This section searches 10 crystals that contain oxygen for a density of 9.7 g/cm³, with a tolerance of 0.2 g/cm³. The density is calculated for each candidate in turn, with r2SCAN in the unnamed code.

The mean atomic mass of each candidate is already known and is listed below:

| candidate | structure | mean atomic mass (u) |
|---|---|---|
| Mg2Zn3CdO6 | R3 | 37.8 |
| MgZn3Cd2O6 | P31m | 45.1 |
| LiTa2HO6 | R3 | 46.6 |
| ZrHf2Pb3O9 | Pmm2 | 80.9 |
| BaTiS2O | P4/mmm | 53.1 |
| CaRu2O6 | P-31m | 37.6 |
| Zr3HfO8 | P-4m2 | 48.3 |
| InAuO2 | P6_3/mmc | 85.9 |
| InCuO2 | P3m1 | 52.6 |
| ZrHfGe2O8 | I-4 | 45.2 |

Among crystals that contain oxygen, a higher mean atomic mass has mostly gone with a higher density in earlier results, and the search uses this as a guide.

First, Zr3HfO8 is calculated. Its density is 7.1 g/cm³. The value falls short of the target. Next is ZrHf2Pb3O9, which has a higher mean atomic mass (80.9 u), and it gives 9.3 g/cm³. The result is below the target. The next candidate, InAuO2, has a higher mean atomic mass of 85.9 u and gives 9.7 g/cm³. That matches the target of 9.7 g/cm³, and the search stops with this crystal.